Using GPAW 26.7.0 with PBEsol, we determined which strain along [111] under uniaxial stress brings the mean nearest-neighbour distance of BaPtP (P2_13) to 2.6058 Å, allowing a deviation of 0.0006 Å. Runs are available at -3, -1.5, 0, +1.5 and +3 % and at no other settings.

The first run, at 0 %, gives 2.6117 Å. The current value is too high. As stretching a crystal usually moves its atoms apart, the appropriate next setting is -3 %, and this yields 2.6006 Å.

A linear estimate based on the last two points places the target near -1.6 %. We therefore ran at -1.5 %, the closest setting available, and obtained 2.6059 Å. As this falls within the tolerance, the search stops, having taken three runs in total.